Which of the 11 crystals of three elements reaches a net spin moment per atom of 1.23 μB, within 0.08 μB? We answer this by calculating candidates one at a time with PBE in VASP 6.6.1.

Earlier calculations already give the mean nearest-neighbour distance for every candidate. These values are collected here.

```
candidate,structure,mean nearest-neighbour distance (Å)
Fe3Se2S,P-3m1,2.419
FeSbO4,I4_1md,1.936
LaCrO3,P6_3/mmc,2.053
Ti3TaO8,P2/m,1.965
CaCu5O6,P3m1,1.983
CoNi2Ru,Cmmm,2.506
Mn3HgTe4,P-3m1,2.876
Fe8Co5Ni3,P2/m,2.457
BaVO3,cubic perovskite,2.139
FeCo5Pt6,Cmmm,2.663
Mn5Pd3Pt2,P2/m,2.704
```

For crystals of three elements, previous results suggest that the mean nearest-neighbour distance and the net spin moment per atom tend to rise together: a larger mean nearest-neighbour distance mostly means a larger net spin moment per atom. The search makes use of this. The first candidate is CaCu5O6, and its net spin moment per atom comes out as 0.25 μB. The target lies higher, so we went to a crystal with a larger mean nearest-neighbour distance: Fe3Se2S, at 2.419 Å, which gives 0.94 μB. From a linear estimate through the last two points, the target corresponds to a mean nearest-neighbour distance near 2.602 Å. The closest candidate left is FeCo5Pt6, at 2.663 Å, which yields 1.22 μB. With this value inside the tolerance, the search is complete and this crystal is the answer.